The goal is an in-plane stress of -3.678 GPa for Al5CuWMo (P4/mmm), with a tolerance of 0.600 GPa, and the setting we vary is the biaxial strain in the (001) plane. Each run is an LDA calculation in SIESTA. We can only run the calculation at a fixed set of settings, namely -1.6, -0.8, +0.8 and +1.6 %.

We start at -1.6 % and get -7.005 GPa. The value so far is too low. We know that more stretching needs more tensile stress, so the next setting should lie on the side that corrects this. That points to +0.8 %, which gives 3.073 GPa. A linear estimate from the last two points puts the target near -0.81 %. So we go to -0.8 %, the closest available setting, and get -3.375 GPa. That's close enough to -3.678 GPa: -0.8 % gives -3.375 GPa, and we needed three runs.